At which share of N replaced by C does the formation energy of Zr3HfN4 (Cmmm) reach −1.2513 eV/atom, within 0.0600 eV/atom? Calculations with PET-MAD-S 1.6 in UPET answer this. Only the settings 0, 25, 50, 75 and 100 % are available for runs.

The search begins at 25 %, with a result of −1.7922 eV/atom. The value is too low. A single run gives no direction, so we try 50 %. The result is −1.5730 eV/atom.

A linear estimate from the last two runs points to about 87 %. We run the closest setting, 75 %, and get −1.3485 eV/atom. The last step went the right way but not far enough. So the next run is at 100 %, further on. It gives −1.0707 eV/atom. The search stops here with no match. The results for 75 % and 100 % enclose the target of −1.2513 eV/atom, but neither is close enough. Of the two, 75 % is closer, with −1.3485 eV/atom. A linear estimate puts the target at about 84 %.

Each run is listed in the table below, in sequence.

| share replaced (%) | formation energy (eV/atom) |
|---|---|
| 25 | −1.7922 |
| 50 | −1.5730 |
| 75 | −1.3485 |
| 100 | −1.0707 |